At what biaxial strain in the (0001) plane does the minimum direct gap of Al2SbAs (R3m) reach 1.872 eV, within 0.007 eV? We answer this with PBEsol0 calculations in PySCF 2.15.1. Before these calculations, the structures had been relaxed with LDA. Only a fixed set of settings can be run: -1.5, -0.75, 0, +0.75 and +1.5 %.

At -1.5 %, the first run gives 1.893 eV. Since the first setting was at the end of the list and gave a value that is too high, the remaining settings all lie on one side. We take -0.75 %. The result is 1.856 eV. Here the search ends without a match. Between the neighbouring settings -1.5 % and -0.75 %, the results bracket 1.872 eV. Neither is close enough. The closer one is -0.75 %, at 1.856 eV. A straight-line estimate puts the target at roughly -1.07 %.